## Finding the biaxial strain in its plane at which AlI3 (single layer) reaches a given band gap

For AlI3 (single layer), the biaxial strain in its plane was sought at which the band gap equalled 2.541 eV to within 0.006 eV. The runs used PBEsol in ABINIT. All structures used here had been relaxed beforehand with r2SCAN. Only the settings 0, +1, +2 and +3 % were available for the runs.

At 0 %, the first run gave 2.430 eV. The first run sat at one end of the range of settings and fell short of the target. With settings left on one side only, +2 % was chosen next. It gave 2.518 eV. Since the last step had not gone far enough, the next run went on to +3 %. It gave 2.542 eV. This value was accepted as within the tolerance, which ended the search. Between the runs made, the value of exactly 2.541 eV corresponded to about +2.96 %.